At which biaxial strain in the (100) plane does the density of Ba3ZrTi2O9 (Cmm2) reach 6.03 g/cm³, within 0.01 g/cm³? To answer this, calculations with PET-MAD-S 1.6 in UPET are run at several settings. The calculations, however, can only be carried out at -0.8, 0, +0.8 and +1.6 %, and at no other settings.

The search opens with a run at -0.8 %, and the result is 6.10 g/cm³. The result up to this point is too high. It is known that stretching a crystal usually lowers its density, so the setting has to be shifted accordingly, and with 0 % the calculation gives 6.03 g/cm³. This lies within the tolerance of the target, so the search ends here.